### Reaching a chosen mean nearest-neighbour distance in LuB2 (P6/mmm) by adjusting share of Lu replaced by Zr

The question here concerns LuB2 (P6/mmm): what share of Lu replaced by Zr brings its mean nearest-neighbour distance to 2.101 Å, give or take 0.002 Å? Calculations with PBEsol, carried out in ABINIT, provide the answer. A run is possible at each of 0, 33.3, 66.7 and 100 %, and these are the only settings we can use.

Starting at 66.7 %, we obtain 2.066 Å. This is too low, and a single run does not tell us which way to move, so a second run is made at 100 %. It gives 2.058 Å. Turning back to the other side follows from the last step having gone the wrong way. At 0 % the result is 2.102 Å. With this result inside the tolerance, the search stops, having taken three runs in total.